### Progress on adjusting biaxial strain in the (001) plane to bring the volume per atom of Mg3ZnO4 (Pm-3m) to a target value

For Mg3ZnO4 (Pm-3m), the task is to tune the biaxial strain in the (001) plane until the volume per atom is 9.024 Å³, within 0.020 Å³. Each setting is calculated with r2SCAN in VASP. We can run the calculation at -3, -2, -1 and 0 %, but not at settings between these values.

Our first calculation was done at −2 %. It gives 9.142 Å³.

Our current value was too high. Physics helps here: stretching a crystal usually gives it more volume. That fixes the side of the next setting, −3 %, and the run there gave 9.030 Å³.

This result is inside the tolerance, so the search is complete.